Target: a mean nearest-neighbour distance of 2.5162 Å for MgCd2Se2S (Imm2), within 0.0008 Å. Setting varied: biaxial strain in the (001) plane. Each run is calculated with PET-OMAD-S in UPET. The workflow accepts -3.6, -2.4, -1.2 and 0 % as settings and no others.

At 0 %, the first run yields 2.5211 Å. -2.4 % is chosen next because the value is too high and stretching a crystal usually moves its atoms apart. The calculation returns 2.5105 Å. The linear estimate from the last two runs is about -1.1 %. The run at -1.2 %, the closest available setting, gives 2.5158 Å. The target of 2.5162 Å is met within the tolerance after three runs.